Problem: which of the 12 crystals that contain iron has a volume per atom of 8.58 Å³, to within 0.40 Å³? The volume per atom is calculated with PBEsol in GPAW 26.7.0, one candidate at a time. Each candidate's mean atomic mass is already available and is listed here.

| candidate | mean atomic mass (u) |
|---|---|
| Sc3FeC4 (Immm) | 29.8 |
| Fe2PbS3 (Cmcm) | 69.2 |
| FeSeS (Pmn2_1) | 55.6 |
| GaFe2Ir (Heusler) | 93.4 |
| FeCo2NiB2 (Cm) | 42.3 |
| FeCo3 (Pmmm) | 58.2 |
| SrFe2As2 (I4/mmm) | 69.8 |
| Be2Fe (P6_3/mmc) | 24.6 |
| FeCo2Sn3 (Cmmm) | 88.3 |
| FeW (CsCl type) | 119.8 |
| Fe2CoNi (I4/mmm) | 57.3 |
| Nb2FeRu (P4/mmm) | 85.7 |

Earlier results suggest that, for crystals that contain iron, a higher mean atomic mass usually comes with a larger volume per atom, so we choose accordingly.

Candidate 1 is GaFe2Ir, with a volume per atom of 12.70 Å³. The value is too high. Moving to a lower mean atomic mass, FeCo3 (58.2 u) gives 10.71 Å³. Above target, so the next candidate has a lower mean atomic mass. This is FeCo2NiB2, at 42.3 u, giving 8.56 Å³. That is close enough to the target, so this crystal is the answer.